# Finding the biaxial strain in the (0001) plane that gives La2ZnNiS6 (R-3) a target mean nearest-neighbour distance

We want the mean nearest-neighbour distance of La2ZnNiS6 (R-3) to come to 2.455 Å, give or take 0.003 Å, and we look for the biaxial strain in the (0001) plane that does this. Each run is a PBE calculation in VASP. Keep in mind that runs are possible only at 0, +1, +2 and +3 %.

Our first calculation is at +2 %. It gives 2.474 Å. The current value is too high, and since stretching a crystal usually moves its atoms apart, we choose 0 % for the next run. It yields 2.447 Å. Drawing a straight line through the last two points, we expect the target at about +0.6 %. At +1 %, the nearest setting we can use, the result is 2.460 Å. The settings 0 % and +1 % are neighbours, and 2.455 Å lies between their results. Since neither is close enough, we report +1 % as the nearest, with 2.460 Å. A straight line between the two results would give 2.455 Å at about +0.6 %.